Among 15 crystals that contain sulfur, I searched for one with a band gap of 2.471 eV, within 0.050 eV. The calculations used B3PW91 in PySCF 2.15.1, one candidate per run. Before these calculations, the structures were relaxed with PBE+D3(BJ). Below is the mean atomic mass of each candidate, known before the search.

| candidate | structure | mean atomic mass (u) |
|---|---|---|
| SnSeS | P2_1/m | 77 |
| WSeS | P6_3mc | 98 |
| HfSeS | P-3m1 | 97 |
| SnSeS | P3m1 | 77 |
| WS2 | P6_3/mmc | 83 |
| BiSbS3 | R3m | 85 |
| Al4Te2SeS | P3m1 | 59 |
| GeS2 | P4_2/nmc | 46 |
| MoSeS | P6_3mc | 69 |
| MoSeS | R3m | 69 |
| In2Se2S | P3m1 | 84 |
| GeS2 | I-42d | 46 |
| InS | P-6m2 | 73 |
| WMoS4 | P-6m2 | 68 |
| WMoSe2S2 | P-6m2 | 84 |

Among crystals that contain sulfur, a higher mean atomic mass mostly goes with a smaller band gap. That is what earlier results show. It guided my choice here.

The first candidate is MoSeS (R3m). Its band gap comes out as 1.621 eV. Too low, so I picked GeS2 (P4_2/nmc), whose mean atomic mass is lower at 46 u. Its result is 2.502 eV. So this is the crystal that meets 2.471 eV.